Using HSE06+D3 in VASP, we search for the pressure at which the band gap of CO2 (P4_2/mnm) equals 8.395 eV to within 0.005 eV. In answering this, we are restricted to the settings at which a run can be made, namely 0, 0.5, 1, 1.5 and 2 GPa.

We begin at 0 GPa, where the calculation yields 8.323 eV. A value that is too low at an end of the range tells us which way to go, since settings exist on one side only. The next step is 0.5 GPa, and this run gives 8.350 eV.

A straight line through the last two runs reaches the target at about 1.33 GPa. The nearest available setting is 1.5 GPa, which gives 8.398 eV. That falls within the tolerance, so no further runs are needed, and the search is complete after three runs.